Which of 9 films with (100) faces has a minimum direct gap of 1.8 eV, within 0.1 eV? To answer this, r2SCAN calculations are run in VASP on one candidate after another.

The following table collects the mean nearest-neighbour distance of every candidate, taken from earlier calculations.

| candidate | crystal structure | film | mean nearest-neighbour distance (Å) |
|---|---|---|---|
| RbKS3(100) | Cmc2_1 | 11.0 Å | 2.5208 |
| AlGaInN3(100) | P2_1 | 9.8 Å | 1.9054 |
| Cs2PdI6(100) | I4/mmm | 8.9 Å | 2.9707 |
| YScN2(100) | P4/nmm | 10.1 Å | 2.1960 |
| AlIn2Sb3(100) | I-4m2 | 6.8 Å | 2.7611 |
| BaTeS2(100) | P-42_1m | 3.6 Å | 2.6239 |
| BSbO4(100) | I-4 | 9.6 Å | 1.5236 |
| Al4GaSb5(100) | Imm2 | 8.7 Å | 2.6562 |
| NaAlGe(100) | P4/nmm | 12.4 Å | 2.7315 |

For films with (100) faces, it is known from earlier results that the mean nearest-neighbour distance and the minimum direct gap mostly move in opposite directions: those with a larger mean nearest-neighbour distance tend to have a smaller minimum direct gap. This served as a guide in choosing.

Starting with BSbO4(100), the calculated minimum direct gap is 3.2 eV. As this is above the target, the next candidate is YScN2(100), whose mean nearest-neighbour distance of 2.1960 Å is larger. Its calculation yields 1.0 eV. A linear estimate from the two most recent results places the target near a mean nearest-neighbour distance of 1.9515 Å. Among the crystals left, AlGaInN3(100), with 1.9054 Å, is closest and yields 1.7 eV. With 1.7 eV, AlGaInN3(100) meets the target of 1.8 eV, and the search ends after three runs.